### Solution: choosing the biaxial strain in the (111) plane that gives BaSnO3 (cubic perovskite) its wanted mean nearest-neighbour distance

For BaSnO3 (cubic perovskite), find the biaxial strain in the (111) plane at which the mean nearest-neighbour distance comes to 2.2138 Å within 0.0030 Å. Each run is a calculation with PBEsol in GPAW. Only the following settings are available: -2, -1, 0, +1 and +2 %.

To begin, +2 % is tried, giving 2.2476 Å.

Here the value is too high. It is known that stretching a crystal usually moves its atoms apart, so +1 % is chosen next. The run gives 2.2398 Å.

From the last two runs, a linear estimate gives about -2.3 %. Of the settings available, -2 % is nearest: 2.2062 Å.

The straight line through the last two points meets the target near -1.3 %. Next, then, is -1 %, with 2.2191 Å.

Neither -2 % nor -1 % gives a result within the tolerance, although the target of 2.2138 Å lies between them and no setting exists in between. The nearer one is -1 %, which gives 2.2191 Å. Interpolating linearly, the target would be reached at about -1.4 %.